At which strain along [0001] under uniaxial stress does the maximum zone-centre phonon frequency without LO shift of Al2Ga2Sb3As (R3m) reach 329.97 cm⁻¹, within 0.40 cm⁻¹? Calculations with PET-OMat-S in UPET answer this. Calculations are available only at the following settings: -2.25, -1.5, -0.75 and 0 %.

At -1.5 %, the result is 327.72 cm⁻¹.

Since the result is too low and one run cannot tell the direction, a second run follows at -2.25 %. It gives 330.10 cm⁻¹. That falls within the tolerance, which ends the search. It took two runs in total.